This search looks for the biaxial strain in the (001) plane that brings the minimum direct gap of Al4As3P (Pmm2) to 1.235 eV within 0.010 eV. All runs use PBE in CP2K. For now, the runs are limited to the settings 0, +1, +2 and +3 %.

The first run, at 0 %, gives 1.471 eV.

Starting from an end setting gave a result that is too high. The search therefore proceeds in the one direction left open, to +2 %, where the result is 1.327 eV.

Following a linear estimate from the last two results, the target lies near +3.3 %, so the next run is at +3 %. It gives 1.233 eV.

That is close enough to 1.235 eV, and the search stops after three runs.

In the table that follows, each run described so far is listed in the order in which it was made.

| strain (%) | minimum direct gap (eV) |
|---|---|
| 0 | 1.471 |
| 2 | 1.327 |
| 3 | 1.233 |